# Effect of strain along [100] under uniaxial stress on the band gap of Ta3NbO10 (P1)

The aim is the strain along [100] under uniaxial stress giving Ta3NbO10 (P1) a band gap of 2.821 eV, within 0.007 eV, found by PBEsol calculations in VASP. The runs are restricted to -3, -1.5, 0, +1.5 and +3 %.

A first calculation at 0 % yields 2.924 eV. To learn which way lowers the value, which is too high, a second run at +1.5 % follows, with 2.970 eV.

A linear estimate places the target at about −3.4 %. The run at the nearest setting, −3 %, yields 2.826 eV. As this lies within the tolerance, no further runs are needed. The search took three runs.